# Finding the biaxial strain in the (001) plane that gives SiSn (Pmma) a chosen density

I want to find the biaxial strain in the (001) plane at which SiSn (Pmma) has a density of 4.524 g/cm³, within 0.007 g/cm³. For this I use PET-OMAD-S in UPET 0.3.1. Keep in mind that the only settings I am able to compute are 0, +1.2, +2.4 and +3.6 %.

At 0 % I obtain 4.574 g/cm³. The value so far is too high. Since stretching a crystal usually lowers its density, I move to +1.2 %, which gives 4.528 g/cm³. This is near enough to 4.524 g/cm³, and the search is finished.